Using the biaxial strain in the (010) plane to bring the volume per atom of FeRuS4 (P2/m) to a wanted value

The task in this exercise is to find the biaxial strain in the (010) plane that brings the volume per atom of FeRuS4 (P2/m) to 14.13 Å³, to within 0.01 Å³, using PBEsol as implemented in ABINIT. Calculations are available only at the following settings: 0, +0.5, +1 and +1.5 %.

To start, we try 0 %, which gives 14.04 Å³.

Recall that stretching a crystal usually gives it more volume. The value so far being too low, the next run takes +1 %, and the result is 14.23 Å³.

Drawing a straight line through the last two points gives an estimate of about +0.47 %. We run the nearest setting, +0.5 %, and get 14.13 Å³.

With this result inside the tolerance, the search ends after three runs.